## Searching crystals that contain palladium for a target volume per atom

Which of 11 crystals that contain palladium has a volume per atom of 12.5 Å³, within 0.2 Å³? We calculate the volume per atom one candidate at a time with PET-OMat-S in UPET 0.3.1. We start from the mean atomic mass, already known for all candidates:

| candidate | structure | mean atomic mass (u) |
|---|---|---|
| Co2Ni2CuPd | P3m1 | 67.54 |
| FePdB2 | Imma | 45.97 |
| FeCo2Pd | P4mm | 70.03 |
| PdSi2 | P6_3/mmc | 54.20 |
| AgPd | Pmmn | 107.15 |
| Lu3PdPt2Bi3 | Imm2 | 183.16 |
| LiPd | WC type | 56.68 |
| Ag3Pd3Sn2 | Pmm2 | 110.04 |
| LiPdPt3 | P2_1/m | 139.72 |
| Co2Pd | P-3m1 | 74.76 |
| FeCoNi8PdPt | Pm | 73.82 |

Among crystals that contain palladium, a higher mean atomic mass mostly goes with a larger volume per atom, according to earlier results. This guides which candidate we try. We start with FePdB2, which gives 9.2 Å³. We need a higher result, so we take Co2Pd, with a higher mean atomic mass of 74.76 u. The calculation gives 12.6 Å³. That makes this crystal the one we want, and we stop here.